For WMo (Cmmm), I want to know at which biaxial strain in the (010) plane the mean nearest-neighbour distance equals 2.708 Å to within 0.001 Å. I run VASP with LDA at a series of settings to find out. My runs are restricted to 0, +1.5, +3 and +4.5 %.

At +1.5 % I get 2.699 Å. That is too low, but from one run I cannot yet say which way the setting should change. A second run at 0 % gives 2.708 Å. With that, the target of 2.708 Å is met within the tolerance, after two runs in total.